# Volume per atom of Ti4CN3 (Pmmm) as a function of pressure

The task is to find the pressure at which Ti4CN3 (Pmmm) has a volume per atom of 9.292 Å³, within 0.020 Å³. The runs use MACE-MPA-0 in MACE. Runs can be made only at 0, 3, 6, 9 and 12 GPa. Settings in between cannot be run.

First run: 0 GPa, giving 9.676 Å³. Because pressure lowers the volume per atom and the current value is too high, the next setting to try is 6 GPa. This yields 9.473 Å³. Draw a straight line through the last two results. It meets the target at roughly 11.3 GPa. Next run: 12 GPa, giving 9.290 Å³. That meets the tolerance, and the search stops after three runs.